Which of 11 films that contain phosphorus has an ionisation energy of 3.336 eV, within 0.090 eV? We calculate the ionisation energy for one candidate at a time, with PBE in VASP.

We already know the mean nearest-neighbour distance of every candidate from earlier calculations. Here they are.

| candidate | crystal structure | film | mean nearest-neighbour distance (Å) |
|---|---|---|---|
| AlIn2P3(11-20) | P3m1 | 4.1 Å | 2.41 |
| Na3P(0001) | P6_3/mmc | 4.4 Å | 2.89 |
| TaNbAsP(010) | Imm2 | 3.4 Å | 2.46 |
| AlP(11-20) | wurtzite | 15.5 Å | 2.36 |
| AlGa2AsPN(010) | – | 7 Å, As at the surface | 2.06 |
| Mg2PBr(11-20) | R3m | 4.2 Å | 2.45 |
| CdSnP2(11-20) | R3m | 4.2 Å | 2.48 |
| Al3AsP2(100) | Imm2 | 11.8 Å | 2.38 |
| BaYbPBr(11-20) | R3m | 4.4 Å | 2.83 |
| B3SbP2(11-20) | P3m1 | 8.5 Å | 1.99 |
| Ga2In3AsP4(11-20) | R3m | 6.2 Å | 2.46 |

Earlier results for films that contain phosphorus show that those with a larger mean nearest-neighbour distance mostly have a lower ionisation energy. We use this to guide the choice.

We start with TaNbAsP(010). The result is 4.844 eV.

Too high. BaYbPBr(11-20) has a larger mean nearest-neighbour distance, 2.83 Å. Its result is 3.393 eV.

This is the crystal we are looking for, so the search ends.